Finding the biaxial strain in the (0001) plane at which NbN (NiAs type) reaches a target density

For NbN (NiAs type), the question was which biaxial strain in the (0001) plane would bring the density to 8.46 g/cm³, within 0.03 g/cm³. Runs with PBEsol in VASP 6.6.1 were made to settle it. Runs could be carried out only at 0, +1, +2 and +3 %, so the search was restricted to these settings.

A first run was made at 0 %. It gave 8.52 g/cm³.
At this stage the value was too high. It is known that stretching a crystal usually lowers its density. The search therefore continued with +1 %, and the result was 8.39 g/cm³.
Between 0 % and +1 % there were no further settings to try. The target, 8.46 g/cm³, lay between their results, and both missed it by more than the tolerance. The closest result was 8.52 g/cm³, from 0 %. A linear interpolation reached the target at about +0.5 %.